The volume per atom of ReW2 (Fmmm) as a function of biaxial strain in the (001) plane: locating a target value

At what biaxial strain in the (001) plane does the volume per atom of ReW2 (Fmmm) reach 15.06 Å³, to within 0.03 Å³? We answer this with EAM calculations in LAMMPS. Since calculations could be done at -1, 0, +1 and +2 % only, the question must be answered among these values.

At 0 %, the starting point, the result is 14.86 Å³. With the value too low, the relevant fact is that stretching a crystal usually gives it more volume. Accordingly the next run uses +1 %, giving 15.05 Å³. That is close enough to 15.06 Å³, and the search stops after two runs.